The question is at which biaxial strain in the (001) plane the mean nearest-neighbour distance of Si2GeSnO8 (Cmmm) reaches 1.8310 Å, within 0.0010 Å. This is answered by calculations with MACE-MPA-0 in MACE 0.3.16. Calculations can be carried out at -1.6, -0.8, 0, +0.8 and +1.6 % only.

A first calculation was made at +1.6 %, giving 1.8556 Å. The value so far is too high. Since stretching a crystal usually moves its atoms apart, the next run uses 0 %, which gives 1.8409 Å. The linear estimate based on the last two points is about -1.08 %. Since -0.8 % is the nearest setting that can be used, it was run next and yields 1.8336 Å. The last step went the right way but not far enough, so -1.6 % is tried next. It gives 1.8267 Å. Between the adjacent settings -1.6 % and -0.8 %, the result passes through the target of 1.8310 Å, but both values miss it by more than the tolerance. The best available setting is therefore -0.8 %, with 1.8336 Å. A linear estimate puts the crossing at about -1.10 %.